## Searching among crystals of space group Cm that contain arsenic for a given Young's modulus

Among 9 crystals of space group Cm that contain arsenic, we seek one whose Young's modulus is 81.4 GPa, to within 0.9 GPa. Each candidate is calculated in turn with PET-OMAD-S, using UPET.

We begin from the values of mean nearest-neighbour distance found in earlier calculations, which are given for each candidate in the table.

```
candidate      mean nearest-neighbour distance (Å)
Ba3Pd6SbAs2P3                               2.6454
Al5GaInAs6P                                 2.4436
AlIn4As5                                    2.5646
Al2Ga3As2P3                                 2.3765
Al6SbAs4P                                   2.4389
In7Sb4As3                                   2.7014
Al3In3As2P4                                 2.4208
Ga7Sb4As3                                   2.5192
Al7Sb4As3                                   2.5309
```

For crystals of space group Cm that contain arsenic, earlier results indicate that the Young's modulus is mostly lower where the mean nearest-neighbour distance is larger. The choice of candidate is guided accordingly.

Starting with In7Sb4As3, we obtain 53.1 GPa.

The result falls short of the target. We therefore turn to Ga7Sb4As3, whose mean nearest-neighbour distance is smaller at 2.5192 Å, and obtain 77.8 GPa.

As the result is too low, we proceed to Al5GaInAs6P, whose mean nearest-neighbour distance of 2.4436 Å is smaller. The calculation gives 89.0 GPa.

With these results in hand, the search ends without a match. Taken together with the rule that guided the search, the evidence places the wanted crystal's mean nearest-neighbour distance between 2.4436 Å and 2.5192 Å, yet none of the untried candidates falls in that interval. The closest value found was that of Ga7Sb4As3, at 77.8 GPa.